Among 15 crystals that contain tin, you look for a minimum direct gap of 0.819 eV, with a tolerance of 0.200 eV. The calculations run one by one in VASP with r2SCAN. A separate PBEsol relaxation fixed the crystal structures before this step. You start from the known mean atomic masses of the candidates, listed below.

| candidate | structure | mean atomic mass (u) |
|---|---|---|
| Ba4Zr2SnPbO12 | I4/mmm | 62.48 |
| Zn2SiSnO6 | R3 | 37.35 |
| SnCO4 | P2 | 32.45 |
| Cs2Sn2BrCl5 | Cmmm | 76.04 |
| ZnSnBi2O6 | R3 | 69.80 |
| Mg3SnO4 | Cm | 31.95 |
| GeSnTeS | R3m | 87.75 |
| SnS | Cmcm | 75.38 |
| Sn3TeSe4S | Cm | 92.41 |
| BaSrZrSnO6 | F-43m | 53.09 |
| Si3Ge3Sn2 | Cm | 67.45 |
| SiGeSn2O8 | P3m1 | 38.84 |
| Hf4Zn3SnO12 | Im-3 | 61.04 |
| Sn2PbC3 | P3m1 | 80.11 |
| CaSn2PbO6 | P4mm | 58.07 |

Among crystals that contain tin, those with a higher mean atomic mass mostly have a smaller minimum direct gap in earlier results, and this guides our choice.

The search begins with SiGeSn2O8. The calculation yields a minimum direct gap of 2.445 eV. Since the value exceeds the target, Hf4Zn3SnO12 comes next, with a higher mean atomic mass of 61.04 u. It gives 4.157 eV. The result for Hf4Zn3SnO12 moves away from the target, against the rule of thumb, so the mean atomic mass is not all that counts. The search continues. To bring the value down, you take Sn3TeSe4S, with a higher mean atomic mass (92.41 u), and obtain 0.955 eV. The value is close enough to 0.819 eV, so this crystal is the answer.